Finding the pressure that gives Fe7NiB4 (Amm2) the wanted lattice parameter c

I am searching for the pressure that brings the lattice parameter c of Fe7NiB4 (Amm2) to 7.1700 Å, within 0.0050 Å. Each run is a PET-OMat-S calculation in UPET. My runs have to be done at one of 0, 2.5, 5 and 10 GPa.

I started at 10 GPa and got 7.0724 Å. So far the result is too low. I know that pressure usually shortens the lattice parameters, so the next setting to try was 2.5 GPa. It gave 7.1455 Å. By a straight line through the last two results, the target lies at about 0.0 GPa. I ran the nearest setting, 0 GPa, and got 7.1717 Å. This is within tolerance, so the search ends after three runs.

All runs from this entry, in the order I carried them out, are in the table below.

\begin{tabular}{lr}
\hline
pressure (GPa) & c (Å) \\
\hline
10 & 7.0724 \\
2.5 & 7.1455 \\
0 & 7.1717 \\
\hline
\end{tabular}